Which biaxial strain in the (100) plane gives MgZnO2 (P-4m2) the volume per atom we want

So for MgZnO2 (P-4m2), we're looking for the biaxial strain in the (100) plane where the volume per atom comes out at 12.43 Å³, within 0.03 Å³. The runs are PBE, done in VASP 6.6.1. We can't pick any setting we like. We can run at -1.2, 0, +1.2 and +2.4 %, and only there.

Let's begin at 0 %. We get 12.27 Å³. The last value was too low. We know stretching a crystal usually gives it more volume. That tells us the side to search. +1.2 % is next, and it gives 12.45 Å³.

That is inside the tolerance. We end the search after two runs. Between the runs, an interpolation puts exactly 12.43 Å³ near +1.07 %.